The birefringence of MgO (rock salt) should reach 0.0003, within 0.0006. The strain along [111] under uniaxial stress needed for this is found by PBE+D3(BJ) calculations in Quantum ESPRESSO 7.5. The underlying structures come from a prior relaxation with LDA. The available settings are limited to -2.4, -1.6, -0.8 and 0 %.

At -0.8 %, the first run yields -0.0028. This lies below the target. To find the direction, a second run is made at 0 %, which gives 0.0000. This satisfies the target within tolerance, and the search ends.